## Adjusting biaxial strain in the (10-10) plane to bring HfTaC2 (R-3m) to a target density

For HfTaC2 (R-3m) I look for the biaxial strain in the (10-10) plane that brings the density to 13.78 g/cm³, give or take 0.03 g/cm³, using r2SCAN in VASP. I can only run the calculations at -3, -2, -1 and 0 %.

At 0 % the first run gives 13.58 g/cm³.

The value so far is too low. Since stretching a crystal usually lowers its density, I moved to −1 %, which gives 13.79 g/cm³.

That is inside the tolerance, and I need no further runs.

For exactly 13.78 g/cm³, interpolation between the runs gives a setting of about −0.95 %.